# Exercise: adjusting the biaxial strain in the (0001) plane to set the mean nearest-neighbour distance of Si3As3N (P6_3/m)

At what biaxial strain in the (0001) plane does the mean nearest-neighbour distance of Si3As3N (P6_3/m) reach 2.0168 Å, to within 0.0010 Å? We answer this with calculations using r2SCAN in the unnamed code. The runs are restricted to -1.5, 0, +1.5 and +3 %, and no other settings can be used.

A first run at 0 % yields 2.0104 Å. Our value is too low. It is known that stretching a crystal usually moves its atoms apart, so the search continues with +1.5 %. This gives 2.0175 Å. The target of 2.0168 Å is met within the tolerance, and the search ends here.